**Choosing the pressure for a set density in LuTaO4 (P-4m2)**

Wanted is the pressure at which the density of LuTaO4 (P-4m2) comes to 11.046 g/cm³, give or take 0.040 g/cm³. The answer comes from calculations with PBEsol in GPAW. Runs are possible only at 0, 5, 10 and 15 GPa.

At 0 GPa, the first calculation gives 10.524 g/cm³. So far the value is too low. It is known that pressure raises the density. This points to 5 GPa as the next setting. The result is 10.784 g/cm³. A straight line through the last two runs reaches the target near 10.0 GPa. The nearest available setting is 10 GPa, which gives 11.020 g/cm³. This is within the tolerance of the target. The search ends with three runs in total.

The following table gives all runs in sequence.

```
pressure (GPa),density (g/cm³)
0,10.524
5,10.784
10,11.020
```